The band gap of crystals that contain silicon and the search for a target value

Sought: a crystal among 14 crystals that contain silicon with a band gap of 1.61 eV, to within 0.20 eV. Calculations use PBEsol in GPAW 26.7.0, one candidate after another.

The table lists the formation energy for each candidate, taken from earlier calculations.

```
candidate      structure  formation energy (eV/atom)
Mg3ZnSi4O12           C2                       -2.68
Ni7RuSi8              Cm                       -0.58
Mn2GaCo4Si        P4/nmm                       -0.35
TiSiN2O               Cc                       -1.72
NbWSi2Ge2           Cmmm                       -0.35
CdSiSb2            I-42d                        0.08
Hf2SiGeO8             Pm                       -2.77
SiSnPbC               Cm                        0.43
HfSiGe2             P3m1                        0.28
Si2CSO                Cc                       -0.83
Li2CdSi          Heusler                       -0.15
ZnCdCu4Si2Se8         Pm                       -0.37
Zr3Cu3PdSi2        P-62m                       -0.64
K2SiF6             Fm-3m                       -3.16
```

The choice rests on earlier results for crystals that contain silicon, in which a higher formation energy mostly comes with a smaller band gap.

NbWSi2Ge2 comes first. Its band gap is 0.00 eV. That lies below the target. Choosing a lower formation energy leads to Si2CSO, at -0.83 eV/atom, which gives 2.64 eV. Linear estimate from the last two results: a formation energy of about -0.64 eV/atom. The closest remaining candidate is Zr3Cu3PdSi2, at -0.64 eV/atom, giving 0.00 eV. No untried candidate has a formation energy between -0.83 eV/atom and -0.64 eV/atom, which is where the results so far and the search rule put the wanted crystal. The search therefore stops. Its closest result was 2.64 eV, for Si2CSO.